### KLi4NbO5 (P-1): the biaxial strain in the (001) plane needed for a target density

At which biaxial strain in the (001) plane does the density of KLi4NbO5 (P-1) reach 3.20 g/cm³, within 0.01 g/cm³? PBEsol calculations in VASP answer this. Only the settings -1.5, 0, +1.5 and +3 % can be computed.

The search starts at -1.5 %, which gives 3.42 g/cm³. The current value is too high, and stretching a crystal usually lowers its density. This points to +1.5 % as the next setting. It gives 3.28 g/cm³. Drawing a straight line through the last two points puts the target near +3.2 %. At +3 %, the nearest available setting, the value is 3.21 g/cm³. This matches the target within the tolerance. The search ends here, after three runs.